The density of YSc2InN4 (I-4m2) depends on the biaxial strain in the (001) plane. We look for the biaxial strain in the (001) plane at which it equals 5.69 g/cm³, within 0.02 g/cm³. All runs use MACE-MPA-0+D3(BJ) in MACE. The allowed settings are -2, -1, 0, +1 and +2 %, and no others.

Start with a run at 0 %. This gives 5.85 g/cm³. Physics helps here: stretching a crystal usually lowers its density. The current value is too high. So we move to +1 %. Its result is 5.78 g/cm³.

A linear estimate from the last two runs gives about +2.3 %. The nearest setting we can use is +2 %. There the value is 5.70 g/cm³. The result agrees with the target 5.69 g/cm³ within the tolerance. We stop after three runs.